Calculations with optB88-vdW in SIESTA 5.4.2 are carried out on 12 crystals that contain nickel, one at a time, to find one with a formation energy of -0.3864 eV/atom, within 0.0200 eV/atom. The table below lists the previously calculated mean nearest-neighbour distance for each of the candidates.

\begin{tabular}{lr}
\hline
candidate & mean nearest-neighbour distance (Å) \\
\hline
CoNiPd2 (Cm) & 2.5405 \\
Ni3Pd2PtSi3 (Pm) & 2.3644 \\
NiCu2Ag (I4/mmm) & 2.6211 \\
Al2CoNi (Cm) & 2.4655 \\
Ni2CuSn (Heusler) & 2.6036 \\
Ni3Pd3Sn2 (Pmm2) & 2.6592 \\
CoNi3Pt2Si6 (P4mm) & 2.3588 \\
TiVNiGe (Pmn2\_1) & 2.5236 \\
NiPdSi2 (Pmn2\_1) & 2.3708 \\
NiPdIrSi6 (Imm2) & 2.4114 \\
NiRu3Si8 (Pm-3m) & 2.3898 \\
NiSn (NiAs type) & 2.5834 \\
\hline
\end{tabular}

Previous calculations on crystals that contain nickel show a tendency for the formation energy to be higher when the mean nearest-neighbour distance is larger. This tendency informs the choice of the next candidate.

Starting with Ni3Pd2PtSi3, the result obtained is -0.4937 eV/atom.

This is too low, so a crystal with a larger mean nearest-neighbour distance is chosen next: NiRu3Si8, with a mean nearest-neighbour distance of 2.3898 Å. It gives -0.1971 eV/atom.

On a linear estimate from the last two results, the target corresponds to a mean nearest-neighbour distance of about 2.3736 Å. The candidate nearest to this is NiPdSi2, at 2.3708 Å, and the calculation gives -0.3769 eV/atom.

This crystal is therefore the one sought, and the search ends after three runs.